# Pressure as a means of fixing the lattice parameter b of Ti2NbVO8 (C2/m)

Aim: to find the pressure at which the lattice parameter b of Ti2NbVO8 (C2/m) reaches 5.9231 Å, within 0.0020 Å. Method: PBE calculations in VASP. Only the settings 0, 1.5, 3 and 6 GPa are available for the calculations.

First setting: 0 GPa. Result: 5.9613 Å. At this stage the result is too high, and pressure usually shortens the lattice parameters. Setting 1.5 GPa is therefore run next. It gives 5.9512 Å. Drawing a straight line through the two latest results puts the target near 5.7 GPa, so the next run is at 6 GPa. It gives 5.9220 Å. The value is within the tolerance, which ends the search after three runs.